For Sr6SnPbO2 (P4/mmm), we search for the strain along [100] under uniaxial stress that gives a uniaxial stress of −2.05 GPa, with a tolerance of 0.20 GPa. The calculations use LDA in VASP. The available settings are -2, -1, +1 and +2 %. Nothing in between can be computed.

Starting at −1 %, we obtain −1.01 GPa.

The result so far is too high. Since more stretching needs more tensile stress, the next run uses −2 %, which gives −2.10 GPa. That falls within the tolerance, so the search is finished.